## Finding the pressure that gives LuVO4 (I4_1/amd) a chosen volume per atom

For LuVO4 (I4_1/amd), we search for the pressure that brings the volume per atom to 12.18 Å³, allowing a deviation of 0.03 Å³. All runs use LDA in GPAW. Only the following settings are available for runs: 0, 3, 6 and 9 GPa.

A first calculation at 9 GPa yields 11.61 Å³.
The value so far is too low. Since pressure lowers the volume per atom, the next setting should be 6 GPa. The run at 6 GPa gives 11.79 Å³.
From a straight line through the last two points we estimate −0.5 GPa. The closest setting available is 0 GPa, giving 12.20 Å³.
With 12.20 Å³ at 0 GPa, the target is met. In total we needed three runs.